Using GPAW with PBEsol, the workflow calculates the effective hole mass of 13 crystals that contain yttrium one by one until it finds a value of 0.78 mₑ, within 0.06 mₑ. For each candidate, the band gap is known from previous calculations. The values are as follows.

```
candidate   structure  band gap (eV)
Na3Y3Se5S          Cm          1.770
NaYSn2O6       P4/mmm          1.598
YOF              R-3m          4.978
LuYO3            P2/m          3.966
NaLiY2Se4        C2/m          1.608
LuYO3            Pnma          4.230
YScGaN3          P3m1          0.735
Y2O3            P-3m1          4.150
YTi2NbO8          I-4          2.461
LiY3TeSeS3        P-6          1.568
YCuS2            R-3m          1.677
LaYAl2O6          R32          4.555
Y2ScAlN4       I4/mmm          0.322
```

In earlier results for crystals that contain yttrium, crystals whose band gap is larger mostly have an effective hole mass that is larger, which serves as a guide for the selection. Starting the search, LuYO3 (P2/m) is calculated first and gives 0.87 mₑ. This is too high, so the next candidate should have a smaller band gap. The choice is YTi2NbO8, whose band gap is 2.461 eV, and it gives 1.82 mₑ. Against the rule of thumb, the result for YTi2NbO8 lies further from the target than before, so the band gap does not account for everything. The search proceeds. Since the result lies above the target, a crystal with a smaller band gap is taken next: Y2ScAlN4, at 0.322 eV, which gives 0.35 mₑ. Following a straight line through the previous two results, the target should lie at a band gap near 0.948 eV. Of the crystals not yet calculated, YScGaN3 (0.735 eV) is closest, giving 0.65 mₑ. This is too low, so the next candidate should have a larger band gap. The choice is LiY3TeSeS3, whose band gap is 1.568 eV, and it gives 0.77 mₑ. With this value the crystal meets the requirement, and no further candidates need to be calculated.